## Tuning the mean nearest-neighbour distance of ZnS (R3m) by pressure

The pressure is sought at which ZnS (R3m) has a mean nearest-neighbour distance of 2.2995 Å, with a tolerance of 0.0030 Å. Calculations with Stillinger-Weber in LAMMPS decide the question. Only the settings 0, 3, 6 and 9 GPa can be computed.

A first calculation at 9 GPa returns 2.2889 Å.
The setting 6 GPa is chosen next, since the value so far is too low and pressure usually brings the atoms closer together. The calculation at 6 GPa gives 2.3010 Å.
With this result the target of 2.2995 Å is reached within the tolerance, and the search stops.
By interpolation, the setting for exactly 2.2995 Å is about 6.37 GPa.